The band gap of NaNbO3 (R-3) was to be brought to 4.01 eV, within 0.01 eV, by choice of the biaxial strain in the (0001) plane. The runs used PBEsol in CP2K. The set of settings was fixed in advance at -2, -1, 0, +1 and +2 %, so runs could be made at these values only.

The search began at +2 %, which gave 3.94 eV. With the first run already at the end of the available settings and its result too low, only one side was left to search. The run at 0 % followed and gave 4.07 eV.

The last two runs, joined by a straight line, met the target near +0.9 %. The next run used +1 %, as near as was available, and gave 4.01 eV. The value lay within the tolerance, which ended the search.